Target: a band gap of 0.791 eV (tolerance 0.040 eV) for SnSeS (P6_3mc), to be reached by adjusting the number of layers. Method r2SCAN+D3(BJ), code GPAW 26.7.0. The available settings are 1, 2, 3 and 4 layers, and runs at any other setting are not possible.

Starting at 1 layer gives 1.322 eV. Too high at the extreme setting, so the next run moves inward. At 2 layers the result is 1.045 eV. The last step went in the right direction but not far enough. The next run, at 3 layers, goes further and gives 0.787 eV. At 3 layers, the result is 0.787 eV, which meets the target of 0.791 eV. This took three runs.